### Adjusting biaxial strain in the (001) plane to reach a target density in VWO5 (Pmm2)

This search looks for the biaxial strain in the (001) plane that brings the density of VWO5 (Pmm2) to 5.475 g/cm³ within 0.020 g/cm³. All runs use PBE in VASP. The available settings are 0, +1.5, +3 and +4.5 %, and runs at settings in between are not possible.

The first run, at +1.5 %, gives 5.630 g/cm³.

Our value at this stage is too high, and stretching a crystal usually lowers its density. The next setting is therefore +3 %, with a result of 5.486 g/cm³. At +3 %, the result of 5.486 g/cm³ lies within the tolerance, so the search ends after two runs.